### Mean nearest-neighbour distance of SiC (R3m) as a function of biaxial strain in the (0001) plane

At which biaxial strain in the (0001) plane does SiC (R3m) attain a mean nearest-neighbour distance of 1.9028 Å, to within 0.0005 Å? This was determined from PBE calculations performed with VASP. Calculations are available only at the following settings: 0, +1.5, +3 and +4.5 %.

At 0 %, the calculation gives 1.8948 Å. It is known that stretching a crystal usually moves its atoms apart. As the value so far was too low, the search moved to +3 %, where the result was 1.9046 Å.

Since the target falls between the values obtained at 0 % and +3 %, we chose +1.5 %, which lies between them. This yields 1.9028 Å. This lies within the tolerance of the target value, and the search therefore stops here.